Finding the biaxial strain in the (001) plane that gives TaNbO5 (Pmn2_1) a chosen band gap

At which biaxial strain in the (001) plane does the band gap of TaNbO5 (Pmn2_1) equal 2.22 eV, within 0.01 eV? Calculations with optB88-vdW in SIESTA settle it. Before these calculations, the structures had been relaxed with PBE. Settings are fixed in advance. They are 0, +0.8, +1.6 and +2.4 %, and runs are possible at these only.

The first run is at +1.6 %. It gives 2.17 eV. Too low so far. To find the direction, the next run is at +0.8 %. The result is 2.12 eV. The last two runs suggest, on a straight line, a setting of about +2.40 %. The nearest available one is +2.4 %. At +2.4 %, the value is 2.22 eV. This is within the tolerance. The search ends.

The runs above are summarized in the table below. They are listed in the sequence in which they were run.

| strain (%) | band gap (eV) |
|---|---|
| 1.6 | 2.17 |
| 0.8 | 2.12 |
| 2.4 | 2.22 |